Among 14 crystals that contain indium, which one reaches a band gap of 0.76 eV, within 0.09 eV? We calculate the band gap with PBE0 in VASP 6.6.1, candidate by candidate. Structure relaxation was done separately, with r2SCAN.

The candidates and their known mean atomic mass:

| candidate | structure | mean atomic mass (u) |
|---|---|---|
| Sc4InN5 | I4/m | 36.47 |
| Sc4InN5 | Immm | 36.47 |
| InBN2 | P3m1 | 38.41 |
| AlIn5As6 | Cm | 87.55 |
| InAs | Pa-3 | 94.87 |
| Al3InSb4 | P-43m | 85.35 |
| NaInSe2 | I-42d | 73.94 |
| GaInSb2 | R3m | 107.02 |
| Sc3InN4 | P2_1/m | 38.21 |
| AlIn5N6 | P31m | 57.09 |
| Al4In2As3P3 | Cm | 54.60 |
| YSc6InN8 | C2/m | 36.59 |
| AlGa7In4As6P6 | P1 | 67.07 |
| Y5In3O12 | P1 | 49.05 |

We know something from earlier results. In crystals that contain indium, the band gap is mostly smaller when the mean atomic mass is higher. The search uses this.

The search begins with AlIn5As6, which gives 1.30 eV. Above the target, so we move to a higher mean atomic mass. InAs (94.87 u) yields 0.67 eV. The target was 0.76 eV. This crystal meets it, so the search stops here.